This part of the data set asks which of 9 crystals of space group P1 that contain arsenic has a band gap of 1.15 eV, within 0.04 eV. The band gap is calculated for one candidate at a time with LDA in GPAW. Structural relaxation was done beforehand with r2SCAN, and the values here were calculated on those structures. The following table shows the mean atomic mass of all candidates, known in advance.

```
candidate       mean atomic mass (u)
Be2SiSnSb2As2                  69.77
GaAlAs2                        61.64
Nb2AsP                         72.93
Ga2In2SbAsP2                   78.46
AlGa10InSb8As4                 88.03
Cd2GeSnAsP3                    73.00
Al5Ga3As8                      58.97
Ga6In2SbAsP6                   64.41
Be2SiSnSbAs3                   63.92
```

Among crystals of space group P1 that contain arsenic, earlier results suggest that the band gap mostly falls as the mean atomic mass rises. The search uses this to choose the next candidate.

The search begins with Cd2GeSnAsP3, which gives 0.16 eV. That is below the target. The next candidate therefore has a lower mean atomic mass: Al5Ga3As8, at 58.97 u, which gives 1.13 eV. Al5Ga3As8 gives 1.13 eV, which meets the target of 1.15 eV. In all, two runs were made.